## Selecting one of the crystals that contain phosphorus by its minimum direct gap

A minimum direct gap of 2.09 eV, within 0.20 eV, is sought among 10 crystals that contain phosphorus. Candidates are calculated one after another with PBEsol in SIESTA. Structure relaxation was done earlier, with PBE. For all candidates, the mean atomic mass is known in advance. The values are as follows.

| candidate | mean atomic mass (u) |
|---|---|
| LiP5 (Pna2_1) | 27 |
| GaPO4 (C222_1) | 27 |
| BaBPF10 (P-62m) | 28 |
| Al3InP4 (P3m1) | 40 |
| GaInAsP (R3m) | 73 |
| Ga3In2P5 (I-4m2) | 59 |
| Al3Ga2AsP4 (R3m) | 42 |
| Ca3Zn6BiAs3P2 (P31m) | 67 |
| GaInP2 (P3m1) | 62 |
| Ga5As4P (I-4m2) | 68 |

Earlier results for crystals that contain phosphorus suggest a rule. A higher mean atomic mass mostly comes with a smaller minimum direct gap. Candidates were chosen with this in mind. The first candidate is GaInP2. Its minimum direct gap is 0.49 eV. The value is too low. The search moves to a lower mean atomic mass. Al3Ga2AsP4, with 42 u, gives 1.50 eV. By a linear estimate, the target lies at a mean atomic mass of about 30 u. The nearest candidate left is BaBPF10 (28 u). It gives 7.27 eV. A straight line through the last two results puts the target at a mean atomic mass of about 41 u. Of the remaining candidates, Al3InP4 comes nearest, with 40 u. It gives 1.61 eV. Of the values computed in four runs, the one for Al3InP4 (1.61 eV) came closest. By those results and the search rule, the wanted crystal should have a mean atomic mass between 28 u and 40 u. No untried candidate falls there, so the search ends without a result.